To find which of 13 crystals that contain lithium reaches an isotopically pure lattice thermal conductivity at 300 K of 10.33 W/(m K) to within 0.70 W/(m K), candidates were calculated in turn using PET-OMAD-S as implemented in UPET. Earlier calculations give the transverse speed of sound for each candidate, as shown below.

```
candidate     structure  transverse speed of sound (km/s)
CsLiS            P4/nmm                             2.037
KLiTe            P4/nmm                             1.914
Li2O       antifluorite                             5.794
KLiCdTe2          I-4m2                             1.298
BaLiAs            P-6m2                             2.108
LiBeP            P4/nmm                             4.734
LiCoO2             R-3m                             4.166
LiZnP      half-Heusler                             3.792
KLiZnTe2          I-4m2                             1.563
LiNbO3              R3c                             3.823
Li2MoO4          spinel                             3.364
Li2S       antifluorite                             4.300
Li2Se      antifluorite                             2.853
```

The choice was guided by earlier results for crystals that contain lithium, in which a higher transverse speed of sound usually accompanied a higher isotopically pure lattice thermal conductivity at 300 K. The search begins with KLiTe, which gives 1.93 W/(m K). Too low a value calls for a higher transverse speed of sound, so Li2MoO4, with 3.364 km/s, follows and gives 1.88 W/(m K). For Li2MoO4, the value went in the opposite direction to that expected, so the transverse speed of sound alone does not determine the outcome. Since the value falls short of the target, the next candidate is LiBeP, whose transverse speed of sound is higher at 4.734 km/s. Its result is 10.40 W/(m K). This crystal is therefore the one that was sought, and the search ended there.